### Adjustment of the biaxial strain in the (001) plane to reach a chosen volume per atom for MgZnO2 (P4/mmm)

This workflow searches for the biaxial strain in the (001) plane that brings the volume per atom of MgZnO2 (P4/mmm) to 9.93 Å³ (tolerance 0.04 Å³). Each run is a vdW-DF-cx calculation in SIESTA. The workflow supports runs at the following settings only: -3, -1.5, 0, +1.5 and +3 %.

The search begins with a run at 0 %. The result is 9.76 Å³. Because stretching a crystal usually gives it more volume and the current value is too low, the workflow selects +1.5 % as the next setting. It returns 9.95 Å³. With this value inside the tolerance, the workflow finishes.